We ask at which share of Sr replaced by Pb the lattice parameter a of SrO (rock salt) reaches 5.13 Å, within 0.01 Å, and answer this with WC calculations in SIESTA 5.4.2. Runs are available at 0, 25, 50, 75 and 100 % and at no other settings.

Beginning at 75 %, we find 5.19 Å. This is too high, and a single run does not tell us which way to go, so we made a second run at 50 %. It gives 5.17 Å.

The linear estimate based on the last two runs is about 0 %. Running at 0 %, the nearest setting on offer, gives 5.13 Å. The run at 0 % gives 5.13 Å, which meets the target, so we stop here after three runs.